Target electron affinity: a search among films that contain tellurium

Target: an electron affinity of 3.71 eV, within 0.02 eV, among 10 films that contain tellurium. Candidates are calculated sequentially with PBEsol in Quantum ESPRESSO. Each candidate's band gap has already been calculated. The values are summarised in the table below.

```
candidate           crystal structure                     film  band gap (eV)
Cd3HgTe3Se(11-20)                 R3m                    4.5 Å           1.73
CaTe(001)                   rock salt                   18.9 Å           1.45
Ge4SnTe4S(11-20)                  R3m                    8.4 Å           0.62
HgZnTe2(11-20)                    R3m                    6.7 Å           1.06
Pb3Te2Se(10-10)                 P-3m1                    7.8 Å           0.56
AlCuTe2(11-20)                   P3m1                    6.4 Å           0.22
Zn3Te2Se(10-10)                     –  11 Å, Se at the surface           1.52
ScAlTeC(11-20)                    R3m                    3.8 Å           1.42
LiScTe2(11-20)                    R3m                    6.9 Å           1.07
Zn4CdTe2Se3(11-20)                R3m                    8.3 Å           1.64
```

The choice of candidate is guided by earlier results for films that contain tellurium: in these, the band gap and electron affinity mostly move in opposite directions, so a larger band gap points to a smaller electron affinity.

1. We begin with HgZnTe2(11-20), which gives 4.00 eV.
2. Too high. The next choice is ScAlTeC(11-20), whose band gap of 1.42 eV is larger, and it yields 3.70 eV.

That matches the target within the tolerance, and the search stops.